Which of 14 crystals of the CsCl type has a density of 14.84 g/cm³, within 0.50 g/cm³? I calculate the density with SevenNet-l3i5 in SevenNet, one candidate at a time.

The mean atomic mass of each candidate is already known and is listed below.

<table>
<tr><th>candidate</th><th>mean atomic mass (u)</th></tr>
<tr><td>TaRu</td><td>141</td></tr>
<tr><td>SrMg</td><td>56</td></tr>
<tr><td>NaS</td><td>28</td></tr>
<tr><td>CoW</td><td>121</td></tr>
<tr><td>InRh</td><td>109</td></tr>
<tr><td>HfRu</td><td>140</td></tr>
<tr><td>ScAg</td><td>76</td></tr>
<tr><td>NiCu</td><td>61</td></tr>
<tr><td>ZrRu</td><td>96</td></tr>
<tr><td>AlFe</td><td>41</td></tr>
<tr><td>AlPd</td><td>67</td></tr>
<tr><td>TiRu</td><td>74</td></tr>
<tr><td>TiAl</td><td>37</td></tr>
<tr><td>CuIr</td><td>128</td></tr>
</table>

For crystals of the CsCl type, a higher mean atomic mass has mostly gone with a higher density in earlier results, and this guided my choice.

For AlPd, the first candidate, I get 7.61 g/cm³. The last result falls short, so I turn to CuIr, whose mean atomic mass of 128 u is higher. This gives 16.12 g/cm³. A straight line through the last two results puts the target at a mean atomic mass of about 119 u. Of the remaining candidates, CoW comes nearest (121 u), and it gives 14.82 g/cm³. This crystal meets the target of 14.84 g/cm³, which ends the search.